At which biaxial strain in the (11-20) plane does the volume per atom of Si2GeC3 (P6_3mc) reach 11.04 Å³, within 0.02 Å³? Runs with PBE in VASP answer this. The choice is limited to -2.4, -1.6, -0.8 and 0 %, since calculations are possible at these settings and at no others.

First, −1.6 %: the run gives 10.76 Å³. It is known that stretching a crystal usually gives it more volume. Because the current value is too low, the next run used −0.8 % and obtained 10.90 Å³.

A linear estimate puts the target at roughly 0.00 %, so the next run is at 0 %, the closest setting. It gives 11.05 Å³. That result is within the tolerance, and the search stops after three runs.